We sought the biaxial strain in the (001) plane at which the strain normal to the plane of InSnTe2 (P4/mmm) reaches −0.241 %, within 0.050 %, using PBEsol calculations in VASP 6.6.1. Runs are available at -1, -0.5, +0.5 and +1 % and at no other settings.

At +1 %, the calculated value is −0.392 %. The current value is too low. As a crystal that is stretched in a plane usually gets thinner across it, the appropriate next setting is +0.5 %, and this yields −0.261 %. As this falls within the tolerance, the search stops, having taken two runs in total.